**Screening boron-doped crystals for a given maximum gap near the Fermi level**

This brief looks among 16 boron-doped crystals for one with a maximum gap near the Fermi level of 1.88 eV, with a tolerance of 0.10 eV. Runs use PBEsol in the unnamed plane-wave code, one candidate at a time. Earlier calculations give the distance to the site's neighbours of each candidate:

```
candidate  crystal structure                     defect  mean distance to neighbours (Å)
CdCN2                   R-3m  B-doped, cell of 64 atoms                           1.3425
Ba3SiO5               I4/mcm  B-doped, cell of 72 atoms                           1.5149
BeSnAsP                   Cc  B-doped, cell of 32 atoms                           2.0546
Sc2Ge2O7                C2/m  B-doped, cell of 33 atoms                           1.4937
GeS2                    Fdd2  B-doped, cell of 36 atoms                           1.9187
GeC                     P3m1  B-doped, cell of 40 atoms                           2.0068
ZnSiP2                 I-42d  B-doped, cell of 32 atoms                           2.0149
CuCSN                    R3m  B-doped, cell of 52 atoms                           1.2667
HfSiO4                  P2_1  B-doped, cell of 24 atoms                           1.4600
In2Ge2O7               Fd-3m  B-doped, cell of 44 atoms                           2.1169
CN                      Pnnm  B-doped, cell of 32 atoms                           1.5386
SiGe3O8                   C2  B-doped, cell of 48 atoms                           1.4646
GaN              zinc blende  B-doped, cell of 32 atoms                           1.6458
SiGeN2O                 P2_1  B-doped, cell of 30 atoms                           1.5489
SiC                   P6_3mc  B-doped, cell of 32 atoms                           1.9452
Si2Ge                   P3m1  B-doped, cell of 54 atoms                           2.0776
```

For boron-doped crystals, earlier results show distance to the site's neighbours and maximum gap near the Fermi level mostly moving in opposite directions: a larger distance to the site's neighbours usually means a smaller maximum gap near the Fermi level. I pick candidates accordingly.

Starting with B-doped Si2Ge, I obtain 0.44 eV.

Too low. I pick B-doped GaN, with a smaller distance to the site's neighbours of 1.6458 Å, and get 1.87 eV.

This is the crystal I was looking for, so the search ends here.